Here 11 crystals that contain tungsten are searched for a maximum zone-centre phonon frequency without LO shift of 420.3 cm⁻¹, within 3.0 cm⁻¹, with one candidate at a time calculated by GFN1-xTB in tblite 0.8.0. For each candidate, earlier calculations give the mean nearest-neighbour distance shown in the table.

```
candidate	mean nearest-neighbour distance (Å)
WSeS (R3m)	2.455
W2Mo2TeS7 (P3m1)	2.455
W2Se3S (P-6m2)	2.486
W3MoSe2S6 (Imm2)	2.434
VW3S8 (Pmm2)	2.384
W2Mo2SeS7 (Pm)	2.431
NbW3Se2S6 (P3m1)	2.440
ZrW3Se8 (P-6m2)	2.555
W2Mo2SeS7 (P3m1)	2.442
WMoSe2S2 (P-6m2)	2.487
ZrWSe3S (P3m1)	2.561
```

The choice is guided by earlier results for crystals that contain tungsten: in these, a larger mean nearest-neighbour distance mostly comes with a lower maximum zone-centre phonon frequency without LO shift.

First comes W2Mo2SeS7 (Pm), with a maximum zone-centre phonon frequency without LO shift of 429.9 cm⁻¹.

Next, because the value is too high, comes W2Mo2SeS7 (P3m1), whose mean nearest-neighbour distance of 2.442 Å is larger. Its result is 447.6 cm⁻¹.

Contrary to the rule of thumb, W2Mo2SeS7 (P3m1) moved the result away from the target. The mean nearest-neighbour distance therefore does not decide everything, and the search continues. Since the result is too high, the next candidate has a larger mean nearest-neighbour distance. This is W2Se3S, at 2.486 Å, and it gives 415.2 cm⁻¹.

That is too low, so a crystal with a smaller mean nearest-neighbour distance comes next: WSeS, whose mean nearest-neighbour distance is 2.455 Å. It gives 418.4 cm⁻¹.

Since this is within the tolerance of the target value, this crystal is the one that was looked for, found after four runs.